For WMo7N8 (Cm), we search for the pressure that brings the lattice parameter b to 5.6742 Å, accepting any result within 0.0030 Å. All runs use PBE in Quantum ESPRESSO. Runs are available at 0, 3, 6 and 9 GPa and at no other settings.

We begin at 3 GPa and obtain 5.7142 Å.

The value obtained so far is too high. Since pressure usually shortens the lattice parameters, the next run uses 9 GPa, which gives 5.6761 Å. The result is close enough to the target of 5.6742 Å, and no further runs are needed.